Which of these 10 indium-doped crystals has a maximum gap near the Fermi level of 1.0 eV, to within 0.1 eV? We work through them one at a time with r2SCAN in VASP 6.6.1.

The following table collects the distance to the site's neighbours of the candidates from earlier calculations.

```
candidate  crystal structure                      defect  mean distance to neighbours (Å)
ZnS              zinc blende  In-doped, cell of 32 atoms                           2.6217
BAs              zinc blende  In-doped, cell of 54 atoms                           2.4014
Ga2HgS4                  I-4  In-doped, cell of 35 atoms                           2.5565
Mg3ZnO4                 P3m1  In-doped, cell of 32 atoms                           2.1178
SrCd2As2               P-3m1  In-doped, cell of 30 atoms                           2.7565
HfSn3S8                 R-3m  In-doped, cell of 24 atoms                           2.6336
Al5As4P                  R3m  In-doped, cell of 30 atoms                           2.5996
HfNiSn          half-Heusler  In-doped, cell of 24 atoms                           2.6529
ZrGeO4                I4_1/a  In-doped, cell of 24 atoms                           2.0354
ZrMnF6                 Fm-3m  In-doped, cell of 32 atoms                           2.0992
```

Earlier results for indium-doped crystals show that those with a larger distance to the site's neighbours mostly have a smaller maximum gap near the Fermi level. We use this to guide the choice among the candidates. First up is In-doped Ga2HgS4, with a result of 1.9 eV. To bring the value down we choose a larger distance to the site's neighbours: In-doped SrCd2As2 has 2.7565 Å and gives 0.3 eV. A linear estimate from the last two results points to a distance to the site's neighbours of about 2.6690 Å. The closest remaining candidate is In-doped HfNiSn, at 2.6529 Å. It gives 0.5 eV. Below target, so we go to In-doped Al5As4P, whose distance to the site's neighbours is smaller at 2.5996 Å. Result: 1.7 eV. A straight line through the last two results puts the target at a distance to the site's neighbours of about 2.6307 Å. Of the candidates left, In-doped HfSn3S8 comes nearest (2.6336 Å), and it gives 1.0 eV. This is within the tolerance, so the search ends with this crystal after five runs.